Our target is a lattice parameter c of 11.454 Å for PdWSeS3 (P3m1), within 0.050 Å. We vary the pressure and calculate each setting with rev-vdW-DF2 in CP2K 2026.2. Here the calculation accepts only a few settings, namely 0, 1.5, 3 and 4.5 GPa.

A first calculation at 0 GPa gives 11.571 Å. So far the result is too high. We know that pressure usually shortens the lattice parameters. This points us to 3 GPa, and the run there gives 11.185 Å. If we draw a straight line through the last two results, it hits the target near 0.9 GPa. At 1.5 GPa, the nearest setting, we obtain 11.341 Å. The search ends without a match. Between the neighbouring settings 0 GPa and 1.5 GPa the result crosses 11.454 Å, yet both miss the tolerance. 1.5 GPa gives the nearest value, 11.341 Å, and the crossing lies at about 0.8 GPa by linear interpolation.